**Tuning the density of TiTaSi3Ge (C222) by biaxial strain in the (010) plane**

At which biaxial strain in the (010) plane does the density of TiTaSi3Ge (C222) come to 7.563 g/cm³, to within 0.030 g/cm³? This question is addressed through PBEsol calculations carried out in Quantum ESPRESSO 7.5. The runs are restricted to -4.5, -3, -1.5 and 0 %, and no other settings are available.

The initial run was made at -3 % and produced 7.769 g/cm³. Because stretching a crystal usually lowers its density, a value that is too high indicates which side of the range to pursue. The run at 0 % was chosen on that basis and yields 7.394 g/cm³. A straight line through the last two runs reaches the target at about -1.4 %. The nearest available setting is -1.5 %, which gave 7.582 g/cm³. The result is within the tolerance, so no further runs are required.